**Biaxial strain in the (001) plane needed for the target strain normal to the plane of MoGe2 (I4/mmm)**

This report tracks a search for the biaxial strain in the (001) plane that brings the strain normal to the plane of MoGe2 (I4/mmm) to -0.45 % within 0.05 %, using PBEsol in VASP. At present, runs can be done only at -1, -0.5, +0.5 and +1 %.

The first result, at +0.5 %, is -0.23 %.

So far the result is too high, and a crystal that is stretched in a plane usually gets thinner across it. The search therefore moves to +1 %, giving -0.46 %.

That lies within tolerance of the target of -0.45 %. The search ends after two runs.

Interpolated between runs, exactly -0.45 % corresponds to about +0.978 %.